Sc2Hf2InN5 (R-3m): the pressure that gives a volume per atom of 12.094 Å³ within 0.040 Å³ is sought. Each run uses r2SCAN in VASP. The available settings are 0, 3, 6 and 12 GPa, and no others can be run.

First run at 6 GPa gives 12.505 Å³. Current result: too high. Because pressure lowers the volume per atom, 12 GPa is the setting to try next. The run gives 12.099 Å³. This is within tolerance of the target, so the search ends.